Share of In replaced by Ga and the lattice parameter c of AlIn4As3P2 (Cm)

The aim of this series of runs is to find the share of In replaced by Ga at which the lattice parameter c of AlIn4As3P2 (Cm) reaches 5.73 Å, within 0.02 Å. Each run is an LDA calculation in CP2K. Calculations in this data set can be run only at 0, 25, 50, 75 and 100 %, and no intermediate settings are available.

The search begins at 75 %, where the result is 5.62 Å.

The value is below the target. Since one run alone does not tell in which direction to go, a second one follows at 50 %, giving 5.72 Å.

The result falls within the tolerance around the target 5.73 Å, which ended the search after two runs.